## Crystals that contain sodium: selecting by formation energy

Search among 13 crystals that contain sodium for a formation energy of -1.9383 eV/atom, within 0.0900 eV/atom. Each formation energy is calculated separately, with PBEsol in Quantum ESPRESSO 7.5. Earlier calculations give the volume per atom of each candidate:

| candidate | structure | volume per atom (Å³) |
|---|---|---|
| Na2MgC2O6 | R-3 | 10.5 |
| Na3LiS4 | P-6m2 | 20.6 |
| Na4I3Br | Pm-3m | 31.4 |
| NaLiC2 | Imm2 | 15.0 |
| Na3CrF6 | P-31c | 13.7 |
| NaCuHgTe2 | P-4m2 | 27.8 |
| NaInO | P4/mmm | 16.5 |
| NaTa2AgO6 | R3 | 11.9 |
| NaYPd10 | P6/mmm | 17.3 |
| Na2NbAsO6 | R32 | 14.0 |
| NaLiHfMoO6 | R3 | 11.5 |
| K3NaTe2O8 | P-3m1 | 17.5 |
| Na4SiGeO6 | Cm | 13.5 |

Earlier results for crystals that contain sodium show a trend. Those with a larger volume per atom mostly have a higher formation energy. This guides the choice.

Start with NaYPd10. Result: -0.2125 eV/atom. The result is above the target. So the next pick is Na2MgC2O6, with a smaller volume per atom of 10.5 Å³. It gives -1.9526 eV/atom. The result is within the tolerance. The search ends with this crystal.